## Finding a wanted band gap among crystals that contain silicon

Which of 12 crystals that contain silicon has a band gap of 1.832 eV, to within 0.070 eV? We calculate the band gap one candidate at a time with SCAN in VASP. Here are the mean nearest-neighbour distances of the candidates, from calculations done before.

```
candidate        mean nearest-neighbour distance (Å)
Si3C (R3m)                                     2.020
HfSiC2 (P3m1)                                  1.943
Si2Ge5Sn (P3m1)                                2.442
SiGe4C3 (P-43m)                                2.083
SiGePbO6 (P2)                                  1.708
SiGe9 (Imm2)                                   2.437
SiGe3 (P3m1)                                   2.422
SnSiO4 (Cc)                                    1.666
SiSn2C5 (R3m)                                  1.776
Si5C7 (P1)                                     1.729
SiGeSn (P3m1)                                  2.516
Hf2Si3C5 (P3m1)                                1.948
```

Earlier work on crystals that contain silicon shows that their band gaps mostly fall as their mean nearest-neighbour distances grow, so the mean nearest-neighbour distance of a candidate is a fair guide to its band gap.

1. Our first choice is SnSiO4, with a result of 3.623 eV.
2. Too high, so we pick a larger mean nearest-neighbour distance. For Si3C, with 2.020 Å, we get 0.000 eV.
3. A straight line through the last two results puts the target at a mean nearest-neighbour distance of about 1.841 Å. Of the crystals left, SiSn2C5 comes nearest, at 1.776 Å, and gives 0.000 eV.
4. Too low, so we pick a smaller mean nearest-neighbour distance. For SiGePbO6, with 1.708 Å, we get 1.851 eV.

So this is the crystal that matches the target of 1.832 eV, and the search ends.